### The lattice parameter a of AlGa2P3 (Cm) as a function of pressure

The study seeks the pressure at which AlGa2P3 (Cm) has a lattice parameter a of 14.209 Å, within 0.010 Å. We run CHGNet 0.3.0 in the chgnet package to find it. Runs are available at 0, 1, 2, 3 and 4 GPa and at no other setting.

At 0 GPa, the first calculation yields 14.405 Å. The value so far is too high. Since pressure usually shortens the lattice parameters, the search moves to 2 GPa, which gives 14.266 Å. Drawing a straight line through the last two results places the target near 2.8 GPa. We take 3 GPa, the nearest setting we can use, and obtain 14.215 Å. This is within the tolerance, so the search ends.